The target is a transverse strain of 0.445 % for Sc3InN4 (Cmmm), with a tolerance of 0.040 %. The strain along [001] under uniaxial stress is varied, and each setting is calculated with PBE in CP2K. Only the values -2, -1, +1 and +2 % can be sampled in the calculations.

The first run, at +1 %, gives -0.204 %. The last value was too low. It is known that a crystal that is stretched in one direction usually shrinks across it. This points to -1 % as the next setting. The run gave 0.211 %. A linear estimate from the last two runs puts the target near -2.1 %. The closest setting is -2 %. It gives 0.428 %. This value is close enough to the target. The search is complete after three runs.